**Screening films that contain gallium by electron affinity**

We look among 11 films that contain gallium for one whose electron affinity is 4.054 eV, to within 0.040 eV. Each candidate is calculated separately with PBE in CP2K 2026.2. Structure relaxation was done separately, with LDA.

From earlier calculations, the band gap of each candidate is already known:

```
candidate           crystal structure                    film  band gap (eV)
ScAl2GaN4(110)                      –  8 Å, Ga at the surface            1.2
Ga3AsP2(11-20)                   P3m1                   7.7 Å            1.1
GaCuSe2(110)                    I-42d                   3.9 Å            1.9
Ga2InAs3(100)                    Imm2                   8.1 Å            1.0
RbGaF4(100)                     I-4m2                   7.4 Å            5.2
GaInSb2(11-20)                   P3m1                   6.6 Å            0.5
Al2Ga3As2P3(11-20)                R3m                   3.9 Å            1.9
LiGaO2(11-20)                    R-3m                   5.8 Å            2.7
GaInAsN(11-20)                    R3m                   5.6 Å            0.3
GaInSbAs(11-20)                   R3m                   8.5 Å            0.8
ScGaN2(11-20)                    R-3m                   9.3 Å            1.2
```

For films that contain gallium, earlier results point one way: a larger band gap mostly comes with a smaller electron affinity. The choice of candidate follows this.

Starting with GaInSb2(11-20), we get an electron affinity of 4.397 eV.

The result is above the target, so we move to a larger band gap. ScAl2GaN4(110) has 1.2 eV and gives 3.590 eV.

Join the last two results with a straight line and the target falls at a band gap near 0.8 eV. We take GaInSbAs(11-20), with 0.8 eV, and get 3.879 eV.

After three runs, the search ends without a match. The rule behind the search, together with the results, puts the band gap of the wanted crystal between 0.5 eV and 0.8 eV, and no candidate we have not yet tried lies in that interval. The nearest result was for GaInSbAs(11-20), with 3.879 eV.